The biaxial strain in the (11-20) plane is varied until the maximum zone-centre phonon frequency without LO shift of Cu (hcp) equals 243.76 cm⁻¹ to within 2.00 cm⁻¹. Each run is a calculation with PBEsol in VASP. The set of admissible settings is restricted to 0, +1, +2 and +3 %.

Starting at 0 %, the value obtained is 254.82 cm⁻¹. With the first run placed at the limit of the range and its value above the target, the choice of direction is fixed. The workflow proceeds to +2 %, for which the result is 231.20 cm⁻¹.

A linear estimate based on the last two results places the target near +0.9 %. The run is made at the closest available setting, +1 %, and yields 243.03 cm⁻¹. The deviation from 243.76 cm⁻¹ is within the tolerance. The search is therefore complete after three runs.